At which biaxial strain in the (001) plane does the mean nearest-neighbour distance of Ru5Si3 (Pbam) reach 2.428 Å, within 0.001 Å? Calculations with PET-OMat-S in UPET answer this. Calculations are available only at the following settings: -0.8, 0, +0.8 and +1.6 %.

A first calculation at +1.6 % yields 2.443 Å. So far the result is too high. It is known that stretching a crystal usually moves its atoms apart. The search therefore continues with 0 % and obtains 2.435 Å.

The last two runs, joined by a straight line, point to about -1.40 %. The run at -0.8 %, the nearest setting, gives 2.428 Å. That falls within the tolerance, which ends the search. It took three runs in total.

The table below lists every run described above, in the order in which it was made.

| strain (%) | mean nearest-neighbour distance (Å) |
|---|---|
| 1.6 | 2.443 |
| 0 | 2.435 |
| -0.8 | 2.428 |